Which biaxial strain in the (100) plane gives the target maximum atomic spin moment in FeNi3B2 (Fmm2)

The question is what biaxial strain in the (100) plane brings the maximum atomic spin moment of FeNi3B2 (Fmm2) to 1.98 μB, give or take 0.01 μB. It is settled by PBE calculations in VASP 6.6.1. Runs are possible only at -0.75, 0, +0.75 and +1.5 %.

Starting at 0 %, the value comes out at 1.88 μB. That is too low, and one run does not show which way to go. A second run at +0.75 % gives 1.94 μB. Drawing a straight line through the last two results puts the target near +1.25 %. At +1.5 %, the nearest available, the value is 2.01 μB. The results for +0.75 % and +1.5 % lie on either side of 1.98 μB. These are adjacent settings, so there is nothing left to try, and neither is within the tolerance. Of the two, +1.5 % comes closer with 2.01 μB. Interpolating linearly gives about +1.18 % for the target.